The task in this entry is to find, among 11 crystals of space group I-42d, one whose volume per atom is 19.2 Å³ within 0.6 Å³. Each candidate is calculated separately with LDA in Quantum ESPRESSO.

Known beforehand is the mean atomic mass of each candidate. It is listed here.

| candidate | mean atomic mass (u) |
|---|---|
| LiBS2 | 20.47 |
| GeO2 | 34.88 |
| MgGeAs2 | 61.69 |
| CaTiN2 | 28.99 |
| ZnGeP2 | 49.99 |
| MgGeN2 | 31.24 |
| Mg2TeSe | 63.80 |
| AlAgTe2 | 97.51 |
| GeS2 | 45.58 |
| MgGeP2 | 39.72 |
| CuGeP2 | 49.53 |

Among crystals of space group I-42d, a higher mean atomic mass has mostly gone with a larger volume per atom in earlier results. I let this guide which candidate to try.

Beginning with MgGeN2, I get 11.5 Å³. Since the result lies below the target, I choose a candidate with a higher mean atomic mass. It is MgGeAs2 (61.69 u), and the result is 24.0 Å³. A linear estimate from the last two results places the target near a mean atomic mass of 50.00 u. The closest remaining candidate is ZnGeP2 (49.99 u). It gives 19.2 Å³. This is the crystal I was looking for.